The search described below seeks the biaxial strain in the (001) plane at which ScCu2 (I4/mmm) has a density of 6.110 g/cm³, within 0.010 g/cm³, with every run done with PBE in VASP. Runs are available at -1.6, -0.8, 0, +0.8 and +1.6 % and at no other settings, which means the setting in question can only be one of these.

The initial run is made at 0 % and gives 6.215 g/cm³.
It is known that stretching a crystal usually lowers its density. With the current value too high, this pointed the search toward +1.6 %, and the run there gave 6.105 g/cm³.
This satisfies the tolerance, and the search is complete.
Interpolated between the runs, the setting for exactly 6.110 g/cm³ comes to about +1.527 %.